This search goes through 10 crystals that contain fluorine to find one with a refractive index at 589 nm with excitons of 1.77 within 0.02. Candidates are calculated one by one using HSE06+BSE in VASP. We did not relax the structures with the same method. They had already been relaxed with HSE06+D3. Before starting, here is the mean atomic mass of every candidate, taken as known.

```
candidate  structure  mean atomic mass (u)
PbH3F           Pnma                  45.8
SiH3F         P2_1/c                  10.0
PNF2          Cmc2_1                  20.7
GeH3F         P2_1/c                  18.9
AsPN2F4           Cm                  26.2
SnF4            C2/c                  38.9
CF4             C2/c                  17.6
AsNF2         Cmc2_1                  31.7
SiF4            C2/c                  20.8
GeF4            C2/c                  29.7
```

Within crystals that contain fluorine, earlier results link the two properties. Crystals with a higher mean atomic mass mostly have a higher refractive index at 589 nm with excitons, and we pick the next candidate with this in mind.

Our first candidate, SiH3F, gives a refractive index at 589 nm with excitons of 1.60. The value is below the target, so we go to a higher mean atomic mass. PNF2, with 20.7 u, gives 1.60. To bring the result up, we choose AsNF2, whose mean atomic mass of 31.7 u is higher. Its result is 1.78. This crystal meets the target of 1.77 within the tolerance, so we stop after three runs.